We want to find the biaxial strain in the (0001) plane at which ZrNbN2 (P-6m2) has a volume per atom of 10.63 Å³, give or take 0.05 Å³. To do so, we run calculations with LDA in VASP. Only the following settings can be computed: -3, -1.5, 0, +1.5 and +3 %.

A first calculation at +1.5 % yields 11.12 Å³.

The value so far is too high. Since stretching a crystal usually gives it more volume, the next setting to try is -1.5 %, on the side this points to. It gives 10.64 Å³. This result is within the tolerance, which brings the search to an end.